Target: a uniaxial stress of 1.158 GPa for Sc2TeO2 (I4/mmm), within 0.300 GPa. Calculations with PBE in Quantum ESPRESSO search over strain along [001] under uniaxial stress. The search is limited to runs at -2, -1, +1 and +2 %.

Run one: −2 %, with −2.691 GPa.

The current value is too low. As more stretching needs more tensile stress, the search steps to −1 % and obtains −1.330 GPa.

On a straight line through the last two points, the target lies at about +0.8 %. A run at the nearest setting, +1 %, gives 1.303 GPa.

That is close enough to 1.158 GPa, within tolerance, so no further run is made.